Tuning the minimum direct gap of Pb4Se3S (P4/mmm) through the strain along [001] under uniaxial stress

At which strain along [001] under uniaxial stress does Pb4Se3S (P4/mmm) attain a minimum direct gap of 0.36 eV within 0.01 eV? I address this question with PBE in CP2K. The settings available to me were -4.5, -3, -1.5 and 0 %, and I have no results in between.

I start at 0 % and obtain 0.40 eV.
My first result, obtained at one limit of the settings, exceeded the target. With only one direction left to explore, I ran -3 % next and obtained 0.30 eV.
The last two runs, joined by a straight line, put the target at roughly -1.2 %. At -1.5 %, the nearest available setting, I find 0.36 eV.
This matches the target of 0.36 eV within the tolerance, so I stopped the search after three runs.